Which of 13 crystals of space group P-6m2 has a Young's modulus of 508 GPa, within 20 GPa, was determined by calculating the Young's modulus of the candidates one by one with PET-OMat-S in UPET 0.3.1.

The following table lists the candidates together with their mean nearest-neighbour distance, taken from earlier calculations.

```
candidate,mean nearest-neighbour distance (Å)
NbV4MoC6,2.131
Na6BiP,2.980
Ni3Ge2,2.367
TaWB4,1.947
Ta4AlGeC2,2.341
CrMoCN,2.078
Ti2MoSiC2,2.211
ScZnSi,2.562
Pb3Te2Se,3.219
Ta2NbCN2,2.246
ZrNb4C2N3,2.250
Sc2GaBi3,2.999
MgZrCu2O4,2.069
```

Candidates were selected with the help of earlier results for crystals of space group P-6m2, which show that a larger mean nearest-neighbour distance mostly coincides with a lower Young's modulus.

The search was started with MgZrCu2O4, giving 54 GPa.

A crystal with a smaller mean nearest-neighbour distance was required, since the result was too low. For TaWB4, with 1.947 Å, the calculation yielded 504 GPa.

This crystal is therefore the one that was sought, and the search was ended.